## Crystals that contain antimony with a given longitudinal speed of sound

The search seeks, among 12 crystals that contain antimony, one with a longitudinal speed of sound of 4.4 km/s to within 0.1 km/s, calculating each candidate in turn with PET-OMAD-S in UPET 0.3.1.

Each candidate's mean atomic mass, known in advance, is given below.

```
candidate              mean atomic mass (u)
BaAgSb (P6_3/mmc)                    122.32
Rh2SbSe8 (P-1)                        87.21
AlIn2BSb2As2 (Amm2)                   82.60
Cu4BiSb3S8 (Pm)                       67.81
Mg6Bi3Sb (Cm)                         89.45
Al3Ga6InSb2P12 (C2)                   51.22
PdPtSnSb (P3m1)                      135.49
Sr3Zn6Sb2As4 (C2/m)                   79.89
In3SbS3 (R3c)                         80.34
BSi2Sb (I-42d)                        47.19
Sr3Zn6Sb3AsP2 (P31m)                  77.15
MgNiSb (half-Heusler)                 68.25
```

Candidates are selected according to a trend among crystals that contain antimony: earlier results show that a higher mean atomic mass mostly goes with a lower longitudinal speed of sound.

The first candidate, Rh2SbSe8, gives a longitudinal speed of sound of 3.8 km/s. To raise the result, Cu4BiSb3S8, with a lower mean atomic mass of 67.81 u, is calculated next: 4.1 km/s. The last two results, joined by a straight line, point to a mean atomic mass near 48.41 u. Among those left, BSi2Sb at 47.19 u is closest, and it gives 6.3 km/s. Too high, so the search turns to a higher mean atomic mass, choosing Al3Ga6InSb2P12 (51.22 u), which gives 5.0 km/s. No untried candidate has a mean atomic mass between 51.22 u and 67.81 u, the interval in which the sought crystal is expected to lie according to the results so far and the rule guiding the search. The search therefore closed with Cu4BiSb3S8 as the closest case, at 4.1 km/s.